At which pressure does the minimum direct gap of KScZr2O6 (Amm2) come to 3.76 eV, within 0.01 eV? Calculations with LDA in SIESTA answer this. A separate method, PBEsol, supplies the relaxed crystal structures used here. Only the settings 0, 4, 8 and 16 GPa are available for this search.

The initial setting is 0 GPa, and the result is 3.68 eV. The opening run takes the outermost setting and falls short of the target. No setting lies further out, so the next candidate is 4 GPa. It gives 3.72 eV. By a linear estimate from the last two runs, the target lies at about 8.0 GPa. At the nearest setting, 8 GPa, the result is 3.76 eV. The value falls within the tolerance of the target, which ends the search.